Finding a set quasiparticle mass enhancement among crystals that contain iron

This entry searches 8 crystals that contain iron for one with a quasiparticle mass enhancement of 1.5, within 0.1. Candidates are calculated one by one with PBEsol+DMFT in w2dynamics 1.1.5 on the bands of Quantum ESPRESSO 7.5. Structures were relaxed with PBEsol before these calculations. DMFT describes the paramagnet at 600 K. Maximum lasting d-shell moment for each candidate, from earlier calculations:

| candidate | max. lasting moment of a d shell (μB) |
|---|---|
| FeNiSb (P-62m) | 1.768 |
| TaFe3 (Cu3Au type) | 0.738 |
| ZrFePb (Ima2) | 0.469 |
| Mn3FeIr12 (Im-3m) | 1.491 |
| MnFeB (P4/mbm) | 0.649 |
| InFePb (Ima2) | 1.836 |
| FeSn (CsCl type) | 0.503 |
| Fe4Se3S3 (R32) | 0.506 |

Among crystals that contain iron, those with a larger maximum lasting d-shell moment mostly have a larger quasiparticle mass enhancement. The search uses this.

1. Run 1 is MnFeB. Its quasiparticle mass enhancement comes out as 1.8.
2. Too high, so the search moves to a smaller maximum lasting d-shell moment. FeSn has 0.503 μB and gives 1.9.
3. FeSn goes against the rule of thumb. Its result is further from the target. The maximum lasting d-shell moment alone does not decide. The search continues. Since the value is too high, we try ZrFePb. Its maximum lasting d-shell moment of 0.469 μB is smaller. The result is 1.4.

This is the one that was looked for, with the target of 1.5 met.